**Screening crystals that contain copper by minimum optical phonon frequency**

This report follows a search among 14 crystals that contain copper. The target is a minimum optical phonon frequency of 145.4 cm⁻¹ within 4.0 cm⁻¹, and we calculate each candidate with HSE06 in the unnamed plane-wave code. The candidates and their bulk moduli, known from earlier calculations, appear in the table.

| candidate | structure | bulk modulus (GPa) |
|---|---|---|
| GaCu7 | Fm-3m | 127.7 |
| TiAlCu2 | P4/mmm | 125.2 |
| SrZnCuGe2 | I-4m2 | 68.0 |
| AlCu2Mo | P4/mmm | 172.3 |
| La2CuPd | P4/mmm | 60.2 |
| ZrCuN2 | P3m1 | 185.2 |
| Sr2NiCuAs2 | P-6m2 | 66.2 |
| Cu5Ag | P4/mmm | 117.2 |
| BeCu3Te4 | P-43m | 57.4 |
| La2CuAu | P4/mmm | 58.3 |
| Al2NiCu | Heusler | 148.2 |
| InNiCuPd | Pmmm | 143.3 |
| Al3NiCu2 | P4/mmm | 137.4 |
| CdCuAgSiS4 | I-4 | 67.1 |

Among crystals that contain copper, a higher bulk modulus mostly goes with a higher minimum optical phonon frequency, according to earlier results. The search uses this to pick candidates. The search begins with Sr2NiCuAs2. Its minimum optical phonon frequency is 75.7 cm⁻¹. To bring the value up, we take Al2NiCu, a crystal with a higher bulk modulus of 148.2 GPa. The result is 138.8 cm⁻¹. We are below the target and move to a higher bulk modulus: AlCu2Mo, at 172.3 GPa, yields 151.5 cm⁻¹. After three runs, the search stops here. The results point to a bulk modulus between 148.2 GPa and 172.3 GPa for the wanted crystal, yet no untried candidate lies in that interval. The nearest value comes from AlCu2Mo, with 151.5 cm⁻¹.